In this example, runs with EAM in LAMMPS 22 Jul 2025 are made at different settings of biaxial strain in the (001) plane until the volume per atom of CoAgAu2 (Pmm2) lies within 0.01 Å³ of 15.58 Å³. Runs can be carried out at 0, +0.5, +1 and +1.5 %, and at no other setting.

At 0 %, the starting point, the result is 15.52 Å³. The current value is too low, and stretching a crystal usually gives it more volume. Accordingly, +1 % is chosen next. It gives 15.65 Å³.

A linear estimate gives about +0.46 %. The next run uses the nearest available setting, +0.5 %, and yields 15.58 Å³. This is within the tolerance, so the search ends.